# Finding the pressure that gives GeO2 (rutile) a chosen mean nearest-neighbour distance

The question is which pressure brings the mean nearest-neighbour distance of GeO2 (rutile) to 1.8901 Å, within 0.0020 Å. Runs with PBE+D3 in SIESTA are used to find it. Each calculation must use one of the settings 0, 5, 10 and 15 GPa. Settings outside this list are not available.

The first run, at 0 GPa, gives 1.9143 Å. The last result was too high. The correction follows from the fact that pressure usually brings the atoms closer together. The next run was made at 5 GPa. This gave 1.9046 Å. The direction was correct, but the step was too short. At 10 GPa, the result is 1.8958 Å. A linear estimate from the last two results points to about 13.2 GPa. The run at 15 GPa, the closest available setting, gives 1.8862 Å. The search ends without a setting that meets the target. The results for the neighbouring settings 10 GPa and 15 GPa enclose the target of 1.8901 Å. Both lie outside the tolerance. The better of the two is 15 GPa, which gives 1.8862 Å. Interpolating linearly between them gives about 13.0 GPa for the target.